**Search among crystals that contain selenium for a given band gap**

The aim is to find which of 12 crystals that contain selenium has a band gap of 1.017 eV, within 0.030 eV. The band gap is calculated with GLLB-SC in GPAW 26.7.0, one candidate at a time. The crystal structures were relaxed beforehand with r2SCAN+rVV10.

For all candidates, the mean atomic mass is known beforehand:

| candidate | structure | mean atomic mass (u) |
|---|---|---|
| Ge2SeS | Pmc2_1 | 64.07 |
| Bi3SbTe5Se | Cm | 146.57 |
| Sn2TeSe | P2_1/m | 111.00 |
| Ge4Se3S | Pm | 69.94 |
| ScGe2SbSe5 | P3m1 | 78.54 |
| W2Te2SeS | P3m1 | 122.32 |
| Sn2TeSe | Pmn2_1 | 111.00 |
| Ge2TeSe | P2_1/m | 87.96 |
| Pb2TeSe | P2_1/m | 155.24 |
| ZrSn2Se3S3 | Cm | 73.53 |
| Pb2SeS | P4mm | 131.36 |
| W2TeSe3 | P3m1 | 122.03 |

Earlier results for crystals that contain selenium show that those with a higher mean atomic mass mostly have a smaller band gap, which guides the choice. The first candidate is Bi3SbTe5Se, with a band gap of 0.728 eV. The value is below the target. A candidate with a lower mean atomic mass, Sn2TeSe (P2_1/m) at 111.00 u, gives 1.009 eV. This is within tolerance of the target, 1.017 eV, so this crystal is the one sought. The search took two runs.